We search for the strain along [010] under uniaxial stress that brings the minimum direct gap of TiGa2O5 (C2/c) to 2.36 eV, with a tolerance of 0.01 eV. Each run uses optB88-vdW in SIESTA. Only the settings -0.8, 0, +0.8 and +1.6 % are available for runs.

The first run, at +0.8 %, gives 2.41 eV.
The result exceeds the target. A second run at +1.6 % is needed to see the trend, and it yields 2.36 eV.
With 2.36 eV at +1.6 %, the target of 2.36 eV is met after two runs.